**Finding a crystal with a wanted elastic constant C11 among crystals that contain platinum**

The question is which of 14 crystals that contain platinum reaches an elastic constant C11 of 206 GPa, with a tolerance of 10 GPa. PBE calculations in the unnamed code test one candidate at a time.

From earlier calculations, the formation energy of every candidate is already known.

```
candidate	structure	formation energy (eV/atom)
PdPtSn2	P-3m1	-0.542
PtRu5	P-6m2	0.007
AlInPt5	P4/mmm	-0.469
AgPtSn2	P-3m1	-0.287
HfPtSi	half-Heusler	-0.994
Ni3Pt	Cu3Au type	-0.071
Fe2Ni9Pt	P-3m1	-0.071
NiPtSn2	P-3m1	-0.427
GdCdHgPt	F-43m	-0.574
Rb2PtBr3Cl3	R3m	-1.200
PdPtF6	R-3	-1.221
Al3NiPt	P3m1	-0.793
Al2Pt	I4/mmm	-0.718
Li2InPt	F-43m	-0.573
```

Within crystals that contain platinum, formation energy and elastic constant C11 mostly rise together in earlier results, with a higher formation energy giving a higher elastic constant C11. This guides which candidate comes next.

The first candidate is AlInPt5, and its elastic constant C11 comes out as 240 GPa. Since the value is too high, Li2InPt follows, with its lower formation energy of -0.573 eV/atom. The result is 82 GPa. By a straight line through the last two results, the target lies at a formation energy of roughly -0.491 eV/atom. Next is PdPtSn2 (-0.542 eV/atom), with a result of 142 GPa. The results and the rule behind the search point to a formation energy between -0.542 eV/atom and -0.469 eV/atom, and none of the untried candidates lies within that range. Of the crystals computed in three runs, AlInPt5 came closest, at 240 GPa.